At which pressure does the band gap of Li2O (antifluorite) reach 5.835 eV, within 0.006 eV? We answer this with r2SCAN calculations in VASP 6.6.1. The setting must come from the list 0, 1.5, 3, 4.5 and 6 GPa, as these are the only values at which a run is possible.

We begin at 0 GPa and obtain 5.724 eV.

With the first run at the outermost setting and its value too low, all remaining settings lie on a single side. The calculation therefore continues with 1.5 GPa, which yields 5.756 eV.

From a linear estimate through the last two points, the target lies at about 5.2 GPa. At 4.5 GPa, the closest available setting, the calculation gives 5.812 eV.

A linear estimate from the last two runs places the target near 5.7 GPa. We run at 6 GPa, the closest available setting, and obtain 5.838 eV.

The result is close enough to the target of 5.835 eV, so no further run is needed.